The aim here is to find the share of Sn replaced by Ge at which Sn (Ia-3) has a lattice parameter a of 7.24 Å, to within 0.05 Å, using r2SCAN in VASP. The choice is restricted to the settings 0, 25, 50, 75 and 100 %, since runs are possible at these values only.

The search begins at 25 %, with a result of 7.75 Å. The value is above the target. One run alone cannot tell us the direction, so we try 50 % next and obtain 7.50 Å. A linear estimate through the two most recent results points to about 76 %. At 75 %, the nearest setting available, we get 7.23 Å. The result falls within the tolerance, which completes the search in three runs.